## Which of the crystals of space group P-3m1 has the wanted minimum direct gap

Among 13 crystals of space group P-3m1, which has a minimum direct gap of 2.468 eV? We accept a deviation of 0.070 eV. The minimum direct gap comes from HSE06 calculations in VASP 6.6.1, one candidate at a time. The geometries come from an earlier relaxation with rev-vdW-DF2. The candidates and their known mean atomic mass are as follows.

\begin{tabular}{lr}
\hline
candidate & mean atomic mass (u) \\
\hline
ZnCdTe2 & 108.25 \\
Sn5Se6S4 & 79.71 \\
Lu2Ge2Te5 & 125.91 \\
Sc2GeSb2Se7 & 79.90 \\
CdZnS2 & 60.48 \\
ZnCdSe2 & 83.93 \\
PtSn4S10 & 66.03 \\
In2Pb2Se5 & 115.43 \\
Lu2Ge2O5 & 63.91 \\
NiO2 & 30.23 \\
Ge2As2Te5 & 103.68 \\
Sc2Ge2S5 & 43.94 \\
Pb2Bi2Se5 & 136.36 \\
\hline
\end{tabular}

A guide for crystals of space group P-3m1: when the mean atomic mass is higher, the minimum direct gap is mostly smaller. Earlier results show this.

The first calculation, for Sc2GeSb2Se7, gives a minimum direct gap of 0.767 eV.

The value is too low. Next comes NiO2, whose mean atomic mass is lower, at 30.23 u. It gives 2.420 eV.

That matches the target of 2.468 eV. The search ends here.